A search among crystals that contain magnesium for a crystal with a given formation energy

Which of 11 crystals that contain magnesium has a formation energy of −1.002 eV/atom, within 0.090 eV/atom? We answer this by calculating one candidate at a time with SevenNet-l3i5 in SevenNet.

Earlier calculations already give the volume per atom for every candidate. These values are collected in the following table.

| candidate | volume per atom (Å³) |
|---|---|
| MgCd2TeO6 (Fm-3m) | 12.30 |
| MgZnAgSn (F-43m) | 20.31 |
| Mg3SnO (Pm-3m) | 16.14 |
| Mg2Cu3O5 (C2/m) | 9.96 |
| MgAl2 (CdI2 type) | 18.56 |
| MgZnPt (Imma) | 16.63 |
| MgAl2Se4 (spinel) | 22.72 |
| Mg3ZnO4 (Cmmm) | 9.79 |
| MgZn2Se3 (I-4m2) | 24.76 |
| Mg4CuO5 (I4/mmm) | 9.61 |
| MgCd3O4 (Cmmm) | 12.73 |

Earlier results for crystals that contain magnesium show that those with a larger volume per atom mostly have a higher formation energy. This guides the choice of the next candidate.

We begin with MgZnAgSn. Result: −0.033 eV/atom.

Since we are above the target, we move to a smaller volume per atom. MgCd3O4, at 12.73 Å³, gives −1.385 eV/atom.

A straight line through the last two results puts the target at a volume per atom of about 14.88 Å³. Of the remaining candidates, Mg3SnO (16.14 Å³) comes nearest. It gives −1.071 eV/atom.

That meets the target of −1.002 eV/atom, so the search stops with this crystal.